We search 10 crystals that contain nitrogen for a band gap of 2.33 eV, allowing a deviation of 0.09 eV. The calculations, one candidate at a time, use rev-vdW-DF2 in CP2K 2026.2. Before these calculations, all structures were relaxed with a different method, PBEsol. Below you find the mean atomic mass of each candidate, taken as known before the search starts.

```
candidate      structure  mean atomic mass (u)
ZrHf3N4             C2/m                    85
ScAlN2                Cm                    25
Zr2HfN3            P-3m1                    67
ScAlIn2N4           Cmmm                    45
BC2N              P222_1                    12
AlGaInN3            P4mm                    42
ZrHfTa4Nb6N12         Cm                    72
Sc4InN5             I4/m                    36
Sc2AlIn2N5           R3m                    42
GaAlN2                Cm                    31
```

For crystals that contain nitrogen, earlier results suggest that a higher mean atomic mass mostly goes with a smaller band gap. This trend helps us decide which candidate to try next. We begin the search with ZrHf3N4, obtaining a band gap of 0.00 eV. The result lies below the target. Following the rule of thumb, we pick a crystal whose mean atomic mass is lower, namely Sc4InN5 (36 u), and obtain 0.97 eV. That falls short of the target, so we move to BC2N, which has a lower mean atomic mass of 12 u. The calculation gives 2.27 eV. This matches the target of 2.33 eV, so the search stops after three runs.